Tuning CdSn3O4 (C2/m) to a wanted mean nearest-neighbour distance by varying the biaxial strain in the (001) plane

To find the biaxial strain in the (001) plane that brings the mean nearest-neighbour distance of CdSn3O4 (C2/m) to 2.2021 Å (within 0.0006 Å), I ran a series of rev-vdW-DF2 calculations with VASP. The choice is limited to 0, +1.2, +2.4 and +3.6 %, so any answer has to be one of those.

A first calculation at 0 % comes out at 2.2039 Å. Too high on the first try, and that try was already at one end of the range. So the remaining candidates all lie on one side, and the next run uses +1.2 %, giving 2.2007 Å. Neither 0 % nor +1.2 % is within the tolerance, although the target of 2.2021 Å sits between their results and no setting lies between them. The closest result belongs to +1.2 %: 2.2007 Å. A linear estimate places the target at about +0.7 %.